At which strain along [0001] under uniaxial stress does the volume per atom of TaWMoN3 (R3) reach 10.29 Å³, within 0.01 Å³? This is answered here by calculations with MACE-MPA-0 in MACE. For this question, results exist at -0.75, 0, +0.75 and +1.5 % only.

The search starts at +1.5 %, and the value there is 10.40 Å³. Because stretching a crystal usually gives it more volume, a result that is too high tells us which side to search on. The next run uses 0 % and gives 10.33 Å³. From the last two runs, a linear estimate places the target at roughly -0.86 %. The next run is at -0.75 %, the closest available setting, and yields 10.29 Å³. Since this lies within the tolerance, the search is finished.